# Films that contain phosphorus screened by ionisation energy

Task: among 14 films that contain phosphorus, find one with an ionisation energy of 5.62 eV, within 0.05 eV. The ionisation energy is calculated one candidate at a time with PBE+D3(BJ) in CP2K. Geometries were taken from PBE relaxations done before these calculations.

For each candidate, earlier calculations have already given the band gap:

```
candidate           crystal structure                     film  band gap (eV)
Al3PN2(110)                    Cmc2_1                   15.1 Å            2.4
Al2Ga3As3P2(11-20)                R3m                    8.0 Å            1.1
Al3SbAsP(010)                    Imm2                    8.2 Å            0.7
GaIn2AsP2(010)                   Imm2                    6.2 Å            0.4
GaIn4P5(11-20)                    R3m                    4.2 Å            1.9
InP(110)                  zinc blende                    8.4 Å            1.2
AlInAsP(11-20)                    R3m                    8.2 Å            1.4
Al5P4N(100)                      Imm2                    5.6 Å            0.4
LiZnP(110)                          –  14 Å, Li at the surface            1.2
AlIn4P5(100)                      I-4                    9.3 Å            1.1
Al2AsP(11-20)                     R3m                   11.9 Å            1.1
AlGaPN(11-20)                     R3m                    7.1 Å            1.0
In2AsP(11-20)                     R3m                    4.3 Å            1.7
AlGa2InP4(010)                     Cm                    4.0 Å            2.0
```

Earlier results for films that contain phosphorus show that a larger band gap mostly goes with a higher ionisation energy. This guides the choice.

First up: Al2Ga3As3P2(11-20). Result: 5.24 eV.

Below target, so In2AsP(11-20) is chosen for its larger band gap of 1.7 eV. It yields 5.28 eV.

To bring the value up, the next candidate has a larger band gap: AlGa2InP4(010) (2.0 eV). It returns 5.71 eV.

A straight line through the last two results puts the target at a band gap of about 1.9 eV. Closest among those left is GaIn4P5(11-20) (1.9 eV), which gives 5.64 eV.

That matches 5.62 eV within the tolerance, so this is the crystal.